# Finding the thickness of a film with (001) faces that gives Fe (bcc) a chosen net spin moment per atom

Task: find the thickness of a film with (001) faces that gives Fe (bcc) a net spin moment per atom of 2.745 μB, within 0.020 μB. The answer comes from PBEsol calculations done in VASP. A run can be set up at 4.2, 7, 9.8 and 12.5 Å, but not at any other setting.

A first run at 9.8 Å gives 2.391 μB. Too low so far. To learn the direction, a second run is made at 4.2 Å, giving 2.740 μB. That lies within the tolerance around the target of 2.745 μB. The search stops here.